Among 10 crystals that contain iodine, we are looking for one with a bulk modulus of 120.1 GPa, within 2.0 GPa. We compute the bulk modulus for one crystal after another, using PBE in VASP 6.6.1.

We start from what earlier calculations tell us about the volume per atom of each candidate:

```
candidate,structure,volume per atom (Å³)
Ca4AsPI2,C2/m,30.8
Cs4IBr3,Im-3m,44.8
NaLaSbI,P4/mmm,35.1
Cs2IBr,P4/mmm,46.6
CsTlIBr,P4/mmm,49.8
Hf2Ge2PI,P4mm,20.6
Pd8PI,P-4,16.6
Tl3I2Br,P-6m2,42.9
CsPbI2Cl,Pmmm,45.7
KI,CsCl type,41.0
```

We can use a trend from earlier results: among crystals that contain iodine, when the volume per atom goes up, the bulk modulus mostly goes down. So when the bulk modulus should be lower, we pick a candidate whose volume per atom is larger. The first candidate is KI, which gives 12.5 GPa. As the result falls short of the target, Hf2Ge2PI, with a smaller volume per atom of 20.6 Å³, is calculated next and gives 57.8 GPa. With the value below the target, Pd8PI is tried next for its smaller volume per atom of 16.6 Å³. The result is 121.5 GPa. This is the one, so we stop the search here.